At which pressure does the minimum direct gap of CdTe (zinc blende) reach 0.811 eV, within 0.020 eV? This is answered by calculations with PW91 in Elk. The structures used here come from an earlier relaxation with PBEsol. For this question, the available settings are 0, 1.5, 3 and 6 GPa only.

At 0 GPa, the starting point, the result is 0.704 eV. Since the first run sat at the end of the available range and fell short of the target, the remaining candidates all lie on one side. 3 GPa is taken next and yields 0.894 eV. A straight line through the last two points puts the target near 1.7 GPa. We run at 1.5 GPa, the nearest available setting, and obtain 0.805 eV. The target is reached within the tolerance after three runs, and the search ends here.

In order of execution, the runs described above are as follows.

```
pressure (GPa),minimum direct gap (eV)
0,0.704
3,0.894
1.5,0.805
```